Steering the effective hole mass of HfSiC2 (P3m1) with the biaxial strain in the (0001) plane

At what biaxial strain in the (0001) plane does the effective hole mass of HfSiC2 (P3m1) reach 2.280 mₑ, within 0.090 mₑ? Calculations with optB88-vdW in CP2K 2026.2 answer the question. Runs were possible at a fixed set of values, namely -1.6, -0.8, 0, +0.8 and +1.6 %.

The search begins at +0.8 %, which gives 1.296 mₑ.

The result lies below the target. A second run, at 0 %, is needed to find the direction. It yields 0.882 mₑ.

That step moved away from the target. The next run goes to the other side, at +1.6 %. The result is 2.281 mₑ.

The value falls within the tolerance. With three runs, the search is complete.